## Matching the formation energy to a target across crystals of space group R-3m

One of 8 crystals of space group R-3m is wanted whose formation energy is -0.37 eV/atom within 0.02 eV/atom. The formation energy comes from mBEEF runs in VASP 6.6.1, one crystal per run.

The table gives the known mean atomic mass of every candidate.

```
candidate    mean atomic mass (u)
InCuSe2                      84.1
ScAgO2                       46.2
Ta2Al3Pt                    106.3
InAgSe2                      95.2
Ta2Al3Cu                     84.4
Sn2SeS3                      68.8
Sc2GeTe2Se2                  82.2
InAuSe2                     117.4
```

Earlier results for crystals of space group R-3m show that those with a higher mean atomic mass mostly have a higher formation energy. This guides the choice of candidates.

1. Starting with Sc2GeTe2Se2, the formation energy comes out at -0.61 eV/atom.
2. Below the target. Next is Ta2Al3Cu, whose mean atomic mass is higher at 84.4 u, with a result of -0.38 eV/atom.

The crystal fits the target -0.37 eV/atom. The search is finished.